The question is which of 10 crystals of space group P2_1/m has a mean nearest-neighbour distance of 2.0270 Å, within 0.0200 Å. The mean nearest-neighbour distance is calculated with r2SCAN in the unnamed code, one candidate at a time.

For every candidate, the mean atomic mass is already available. The list follows.

| candidate | mean atomic mass (u) |
|---|---|
| GeSn2As4 | 87.11 |
| GeSn2P4 | 61.99 |
| Zr2N2O | 45.29 |
| NiPtSiGe | 88.62 |
| HfVS4 | 59.61 |
| HfTiS4 | 59.10 |
| WMo | 139.90 |
| Si3C | 24.07 |
| CoNiSiGe | 54.59 |
| GeSn2N4 | 52.30 |

For crystals of space group P2_1/m, earlier data link mean atomic mass and mean nearest-neighbour distance. A higher mean atomic mass mostly comes with a larger mean nearest-neighbour distance. The search follows this link.

1. The first crystal tried is GeSn2As4, with a mean nearest-neighbour distance of 2.5386 Å.
2. This lies above the target. Next is Zr2N2O, whose mean atomic mass is lower, at 45.29 u. Its result is 2.0816 Å.
3. This is too high. So a crystal with a lower mean atomic mass is next: Si3C, with 24.07 u. It gives 2.0180 Å.

The search is complete after three runs. This crystal meets the target.